**Searching crystals of space group P4/nmm for a target elastic constant C12**

Using PBEsol in the unnamed plane-wave code, the elastic constant C12 is calculated candidate by candidate until one of the 9 crystals of space group P4/nmm comes within 7 GPa of 78 GPa. The table below lists the mean nearest-neighbour distance of each candidate, taken from earlier calculations.

```
candidate,mean nearest-neighbour distance (Å)
NiPtGe,2.3847
NaMgSb,2.9779
NiRuGe,2.3958
BaCuTe2,2.7937
LiMgAs,2.6109
ScTiSi,2.7049
TiVGe,2.5540
LiMgSb,2.8080
LiMgBi,2.8858
```

Earlier results for crystals of space group P4/nmm show that those with a larger mean nearest-neighbour distance mostly have a lower elastic constant C12. This guides the choice of candidates.

Starting with LiMgSb, the calculation gives 32 GPa. The result falls short of the target. Moving to a smaller mean nearest-neighbour distance, the next candidate is ScTiSi (2.7049 Å), which gives 107 GPa. A straight line through the last two results puts the target at a mean nearest-neighbour distance of about 2.7448 Å. Of the remaining candidates, BaCuTe2 comes nearest (2.7937 Å), and it gives 47 GPa. Search result: no match. Based on the results so far and the rule that guided the search, the wanted crystal should have a mean nearest-neighbour distance between 2.7049 Å and 2.7937 Å, but none of the untried candidates falls in that range. The closest value came from ScTiSi, at 107 GPa.